To identify which of 12 crystals that contain molybdenum has a formation energy of -0.4070 eV/atom within 0.0800 eV/atom, we calculate the candidates one at a time with PBEsol in VASP.

We collect the mean nearest-neighbour distance of the candidates, taken from earlier calculations, in the following table.

```
candidate        mean nearest-neighbour distance (Å)
ZrMoH (Amm2)                                   2.006
Ni2Mo (Immm)                                   2.519
HfMo2N3 (P-6m2)                                2.190
LiInMoO4 (Cm)                                  1.871
TiCo4Mo (Pmma)                                 2.422
Ta2WMoN4 (Pmm2)                                2.190
TiRuWMoO8 (Pm)                                 1.930
WMo3N4 (P-6m2)                                 2.144
Co5W2Mo (Cmmm)                                 2.533
TiCu2Mo (Pmmm)                                 2.583
BaCdWMoO8 (I-4)                                1.912
Li2MoGeS6 (R3)                                 2.314
```

Earlier results for crystals that contain molybdenum show that those with a larger mean nearest-neighbour distance mostly have a higher formation energy, and this trend guides the choice among the candidates.

1. The first candidate, Ta2WMoN4, gives -0.8834 eV/atom.
2. Being below the target, this points to a crystal with a larger mean nearest-neighbour distance, and Li2MoGeS6, at 2.314 Å, yields -0.6012 eV/atom.
3. The last two results place the target at a mean nearest-neighbour distance of about 2.399 Å on a straight line. Nearest among the remaining crystals is TiCo4Mo (2.422 Å), which gave -0.1697 eV/atom.

Search terminated without result. From the results so far and the search rule, the sought crystal should have a mean nearest-neighbour distance between 2.314 Å and 2.422 Å. None of the untried candidates falls in this interval. Closest value obtained: -0.6012 eV/atom, for Li2MoGeS6.